For Al2PN (P3m1), the biaxial strain in the (0001) plane that gives a density of 2.824 g/cm³, within 0.004 g/cm³, is sought here with SevenNet-l3i5 in SevenNet. The accessible settings are limited to -0.75, 0, +0.75 and +1.5 %, and no intermediate values can be run.

A first run at 0 % yields 2.796 g/cm³. At this stage the value is too low. Given that stretching a crystal usually lowers its density, -0.75 % is the setting to try next, and it gives 2.824 g/cm³. Here the result falls within the tolerance, which concludes the search.